## A crystal with a chosen maximum zone-centre phonon frequency without LO shift among crystals of space group R3m

Which of 10 crystals of space group R3m has a maximum zone-centre phonon frequency without LO shift of 164 cm⁻¹, within 20 cm⁻¹? We calculate the maximum zone-centre phonon frequency without LO shift for one candidate at a time, using PBEsol in the unnamed plane-wave code.

Below is the known mean atomic mass for each candidate.

\begin{tabular}{lr}
\hline
candidate & mean atomic mass (u) \\
\hline
YSc2In2N5 & 47.85 \\
Ga3B2Sb5 & 83.96 \\
Al2Ga3Sb5 & 87.19 \\
K4CdAsP & 53.53 \\
NbVPC & 46.71 \\
HgO & 108.29 \\
Hg5Te2Se3 & 149.51 \\
HfNbC & 94.47 \\
AgInTe2 & 119.47 \\
Ga2In5P7 & 66.45 \\
\hline
\end{tabular}

Earlier results for crystals of space group R3m show a trend. Those with a higher mean atomic mass mostly have a lower maximum zone-centre phonon frequency without LO shift. I used this to choose the next candidate.

First we calculate Ga2In5P7. It gives 363 cm⁻¹. Since the result is too high, we look for a higher mean atomic mass. HgO has 108.29 u. Its result is 298 cm⁻¹. That value is too high. We move to a higher mean atomic mass and take AgInTe2, whose mean atomic mass is 119.47 u. The result is 179 cm⁻¹. That matches the target of 164 cm⁻¹ within the tolerance. The search ends with this crystal.